**Films with (11-20) faces with a chosen ionisation energy**

The task is to find, among 13 films with (11-20) faces, one with an ionisation energy of 5.489 eV, within 0.040 eV. Candidates are calculated one by one with LDA in VASP 6.6.1.

The table lists the band gap of each candidate. The values come from earlier calculations.

| candidate | crystal structure | film | band gap (eV) |
|---|---|---|---|
| Zn2TeSe(11-20) | P3m1 | 6.1 Å | 2.040 |
| Ge2SnTe2Se(11-20) | P3m1 | 8.3 Å | 0.532 |
| AlGa2P3(11-20) | P3m1 | 3.8 Å | 1.831 |
| Ga2InSbAs2(11-20) | P3m1 | 8.4 Å | 0.750 |
| SnC(11-20) | wurtzite | 5.3 Å, H-capped | 2.909 |
| Ga2SbAs(11-20) | – | 8 Å, As at the surface | 1.135 |
| MgSnSeS(11-20) | R3m | 7.8 Å | 1.218 |
| GaInAsP(11-20) | R3m | 6.1 Å | 0.257 |
| Be2Cd2HgTe5(11-20) | R3m | 6.4 Å | 1.232 |
| Al2In3AsP4(11-20) | R3m | 8.1 Å | 1.250 |
| Al3In2As3P2(11-20) | R3m | 8.1 Å | 1.102 |
| Al4C3(11-20) | R-3m | 5.0 Å | 0.224 |
| MgZn2CdO4(11-20) | P3m1 | 8.2 Å | 1.310 |

Earlier data on films with (11-20) faces help here. Those with a larger band gap tend to have a higher ionisation energy. So the band gap points to the next candidate. First candidate: Ge2SnTe2Se(11-20), giving 4.840 eV. The value falls short. The choice moves to a larger band gap: AlGa2P3(11-20), at 1.831 eV. It gives 5.873 eV. Linear estimate from the last two results: a band gap of about 1.348 eV. The nearest remaining candidate is MgZn2CdO4(11-20) (1.310 eV). Result: 6.096 eV. With MgZn2CdO4(11-20) the result got worse, not better. So the band gap is not the whole story. The search continues. Since the result is too high, the next candidate has a smaller band gap. This is Ga2InSbAs2(11-20), with 0.750 eV. Its result: 4.945 eV. From the last two results, a straight line gives a band gap of about 1.015 eV. The candidate Al3In2As3P2(11-20), at 1.102 eV, is nearest. It gives 5.478 eV. That is close enough to 5.489 eV. This crystal is the answer.